# Ag4AsF (R-3m): solving for the pressure at a wanted lattice parameter c

For Ag4AsF (R-3m), I searched for the pressure that gives a lattice parameter c of 15.138 Å within 0.020 Å, using PBEsol in VASP. The setting can only take the values 0, 2.5, 5 and 10 GPa.

Starting at 0 GPa gives 15.286 Å. The value so far is too high. Since pressure usually shortens the lattice parameters, the next setting to try is 5 GPa, which gives 15.074 Å. The last two runs, joined by a straight line, reach the target at roughly 3.5 GPa. At 2.5 GPa, the nearest possible setting, the result is 15.174 Å. The target of 15.138 Å falls between the results for 2.5 GPa and 5 GPa, which are adjacent settings, and both miss it by more than the tolerance. Best available: 2.5 GPa, giving 15.174 Å. A straight line between the two reaches the target near 3.4 GPa.

All runs described above, in the order they were made:

| pressure (GPa) | c (Å) |
|---|---|
| 0 | 15.286 |
| 5 | 15.074 |
| 2.5 | 15.174 |